At which pressure does GaCuSe2 (I-42d) attain a lattice parameter c of 10.82 Å (tolerance 0.01 Å)? This is addressed with PBEsol calculations performed in VASP 6.6.1. Calculations are available only at the following settings: 0, 2, 4 and 6 GPa.

Starting at 0 GPa, the calculation returns 11.08 Å. The result so far is too high. Given that pressure usually shortens the lattice parameters, 2 GPa is chosen next and yields 10.98 Å. A straight line through the last two runs reaches the target at about 5.2 GPa. The nearest available setting, 6 GPa, gives 10.82 Å. This agrees with the target within the tolerance. The search ends after three runs.

The runs, in chronological order, are summarized in the following table.

```
pressure (GPa)  c (Å)
0               11.08
2               10.98
6               10.82
```